### Effect of biaxial strain in the (100) plane on the density of Mg2GeSnO6 (Cc), with a target value in view

At which biaxial strain in the (100) plane does the density of Mg2GeSnO6 (Cc) reach 4.205 g/cm³, within 0.004 g/cm³? I answer this with MACE-MPA-0 calculations in MACE 0.3.16. The settings I can compute are limited to 0, +0.5, +1 and +1.5 %.

At 0 %, the result is 4.234 g/cm³. My current result is too high, and stretching a crystal usually lowers its density. I therefore chose +0.5 % and obtained 4.205 g/cm³. It matches the target of 4.205 g/cm³ within the tolerance. Search complete.